The electron affinity of films with (11-20) faces and the search for a target value

Goal: an electron affinity of 1.8 eV ± 0.1 eV among 10 films with (11-20) faces. Candidates are calculated one by one (PBE, SIESTA). Before these calculations, the structures were relaxed using PBEsol.

Band gap for each candidate, from earlier calculations:

```
candidate          crystal structure   film  band gap (eV)
Ga3SbAsP(11-20)                 P3m1  4.1 Å           1.55
AlAs(11-20)                 wurtzite  6.0 Å           0.99
AlGa3AsP3(11-20)                 R3m  5.8 Å           0.35
GaInAs2(11-20)                  P3m1  8.3 Å           1.41
ZrSiC2(11-20)                    R3m  6.6 Å           0.73
MgAlInO4(11-20)                  R3m  8.2 Å           1.92
AlAuO2(11-20)                   R-3m  4.3 Å           0.86
Ga2SbP(11-20)                   P3m1  6.1 Å           0.36
CuScO2(11-20)               P6_3/mmc  6.4 Å           2.41
MgCd3Te2S2(11-20)                R3m  4.3 Å           2.53
```

Earlier results for films with (11-20) faces show that those with a larger band gap mostly have a smaller electron affinity. This guides the choice.

For AlAuO2(11-20), tried first, the electron affinity comes out at 3.8 eV. To come down, the search turns to a larger band gap: CuScO2(11-20) (band gap 2.41 eV) yields 1.8 eV. This crystal is therefore the answer, found after two runs.